# Finding the biaxial strain in the (0001) plane that gives ZrReS4 (P-6m2) a chosen in-plane stress

We look for the biaxial strain in the (0001) plane at which ZrReS4 (P-6m2) has an in-plane stress of -2.286 GPa. A result within 0.200 GPa of this counts as a match. All runs use PBE+D3(BJ) in the unnamed plane-wave code. To answer this, we work with a short list of settings: -1, -0.5, +0.5 and +1 %. No other settings can be used for the runs.

The first run, at +0.5 %, gives 1.149 GPa.

At this point the result is too high. Here a basic fact helps us: more stretching needs more tensile stress. Following it, we choose -1 % for the next run and obtain -2.363 GPa. That result lies within the tolerance, and we can stop here. The search took two runs.